Finding the biaxial strain in the (001) plane that gives Al4Ni2IrRu (Pmm2) a chosen density

For Al4Ni2IrRu (Pmm2), the density is to reach 8.47 g/cm³, within 0.01 g/cm³. The biaxial strain in the (001) plane needed for this is found with r2SCAN calculations in VASP. Values can be obtained at 0, +0.75, +1.5 and +2.25 %, but not in between.

At 0 %, the first run gives 8.54 g/cm³.

The next run uses +1.5 % and gives 8.38 g/cm³. This choice follows from the last result, which was too high, and from the fact that stretching a crystal usually lowers its density.

By a linear estimate from the last two runs, the target lies at about +0.66 %. The next run is at +0.75 %, the closest setting. It gives 8.46 g/cm³.

The search ends here. At +0.75 %, the value is 8.46 g/cm³, within the tolerance. It took three runs.

Every run described so far appears in the table below, in the order in which it was done.

```
strain (%)  density (g/cm³)
0                      8.54
1.5                    8.38
0.75                   8.46
```